The task is to identify which of 13 films that contain magnesium has a surface energy of 1.604 J/m² within 0.030 J/m². Candidates are calculated one after another with PBE, using VASP.

Earlier calculations provide the mean nearest-neighbour distance of every candidate, as summarised in the table below.

```
candidate         crystal structure    film  mean nearest-neighbour distance (Å)
Mg2Zn(001)                     C2/c  10.0 Å                                 2.93
MgF2(101)                    rutile  10.3 Å                                 1.97
MgCd4TeS4(100)                I-4m2   4.3 Å                                 2.49
Mg2ZnTe2S(11-20)               P3m1   8.7 Å                                 2.55
MgTa2O6(100)               P4_2/mnm   7.2 Å                                 1.93
MgAu(110)                 CsCl type  14.0 Å                                 2.84
MgZn5O6(10-10)                 P31m   9.9 Å                                 1.95
MgPtO2(11-20)                  R-3m   7.4 Å                                 1.95
MgGeN2(010)                  Pna2_1  16.6 Å                                 1.91
MgPb(11-20)                    R-3m   5.3 Å                                 3.11
Mg4ZnPd(100)                   C2/m   5.0 Å                                 2.79
MgHg4S5(11-20)                  R3m   4.2 Å                                 2.46
MgO(001)                  rock salt   6.4 Å                                 2.11
```

In earlier results for films that contain magnesium, the mean nearest-neighbour distance and the surface energy mostly change in opposite directions. This relation, limited to films that contain magnesium, served as a guide in the search.

The first candidate is MgCd4TeS4(100), for which a surface energy of 0.269 J/m² is obtained. Since the value is too low, the search moves to a smaller mean nearest-neighbour distance. For MgGeN2(010), with 1.91 Å, 1.624 J/m² is obtained. As this value lies within the tolerance of the target, the search among the crystals was concluded with this candidate.